Finding a target volume per atom among crystals that contain silicon

We search among 11 crystals that contain silicon for one whose volume per atom equals 11.523 Å³ to within 0.100 Å³. Each candidate is calculated in turn, using MS2 in VASP 6.6.1. Below, the candidates are listed together with their mean atomic mass, which is already known.

| candidate | mean atomic mass (u) |
|---|---|
| Hf3Si3N8 (R3) | 52.3 |
| FeSi (P2_13) | 42.0 |
| Ti2W2Si3Ge (Pmm2) | 77.5 |
| CrSi2 (P6_222) | 36.1 |
| Si7GeSn2 (Imm2) | 50.7 |
| TaMoSi (P-62m) | 101.7 |
| CoNi3Si8 (C2/m) | 38.3 |
| Ta2W2Si3Ge (Pmm2) | 110.8 |
| Ti2TaMoSi4 (Pmm2) | 60.6 |
| Si4GeSn2C5 (Pm) | 40.2 |
| HfCo2Si2 (I4/mmm) | 70.5 |

In earlier results for crystals that contain silicon, a higher mean atomic mass has mostly been accompanied by a larger volume per atom. We use this trend to decide which of the candidates to examine.

The first candidate is Ta2W2Si3Ge, and its volume per atom comes out as 15.186 Å³. Being above the target, the result points toward a lower mean atomic mass, so we calculate Ti2W2Si3Ge (77.5 u) and find 14.643 Å³. That result is too high, so a crystal with a lower mean atomic mass comes next: Hf3Si3N8, whose mean atomic mass is 52.3 u. It gives 11.472 Å³. With that, the search is over, since this crystal matches the target within the tolerance after three runs.